This search aims to identify, among 10 crystals of space group R-3m, one whose density equals 6.71 g/cm³ within 0.40 g/cm³. The density of each candidate is computed individually with PBEsol in VASP 6.6.1.

For all candidates, the mean atomic mass is available beforehand, as listed below.

<table>
<tr><th>candidate</th><th>mean atomic mass (u)</th></tr>
<tr><td>BaSrCl2F2</td><td>55.6</td></tr>
<tr><td>BaSnS2</td><td>80.0</td></tr>
<tr><td>ErZrC2</td><td>70.6</td></tr>
<tr><td>WB2</td><td>68.5</td></tr>
<tr><td>NaCrSe2</td><td>58.2</td></tr>
<tr><td>Ge3SnTe4</td><td>105.9</td></tr>
<tr><td>IrRu</td><td>146.6</td></tr>
<tr><td>CrMoC2</td><td>43.0</td></tr>
<tr><td>K5Br2Cl3</td><td>46.2</td></tr>
<tr><td>TaCo3</td><td>89.4</td></tr>
</table>

In earlier results for crystals of space group R-3m, the densities and mean atomic masses mostly rise together: a higher mean atomic mass goes with a higher density. The search draws on this.

1. The first calculation concerns BaSnS2. Its density comes out at 4.72 g/cm³.
2. Because the result lies below the target, the choice falls on a crystal with a higher mean atomic mass, namely Ge3SnTe4 (105.9 u). The calculated value is 6.51 g/cm³.

This satisfies the tolerance, so the crystal is the one sought. The search required two runs in total.